**Search over strain along [11-20] under uniaxial stress for the target transverse strain of CaSi2 (R-3m)**

Target: a transverse strain of 0.43 % for CaSi2 (R-3m), tolerance 0.05 %. Variable: strain along [11-20] under uniaxial stress. Calculations: r2SCAN in the unnamed plane-wave code. The set of permitted settings is -2.4, -1.2, +1.2 and +2.4 %. Runs outside this set are not possible.

A first calculation at +2.4 % returns −0.52 %. Value so far: too low. Known behaviour: a crystal that is stretched in one direction usually shrinks across it. Next setting: +1.2 %, result −0.26 %. The last two runs, joined by a straight line, give an estimate of about −2.0 %. The next run is at −2.4 %, the nearest setting available, and gives 0.45 %. The run at −2.4 % gives 0.45 %, which meets the target of 0.43 %. Total: three runs.